### The maximum zone-centre phonon frequency without LO shift of InAlN2 (P-4m2) as a function of pressure

Our task is to find the pressure that brings the maximum zone-centre phonon frequency without LO shift of InAlN2 (P-4m2) to 634 cm⁻¹, within 2 cm⁻¹. Each trial is a calculation with PBEsol, run in VASP. Runs can only be made at 0, 1.5, 3 and 6 GPa.

The search begins at 0 GPa, and this run gives 627 cm⁻¹. The opening run, at one extreme of the settings, fell short of the target. Because of this, only settings on one side are left. We try 1.5 GPa next and obtain 634 cm⁻¹. That value is near enough to the target, so we stop after two runs.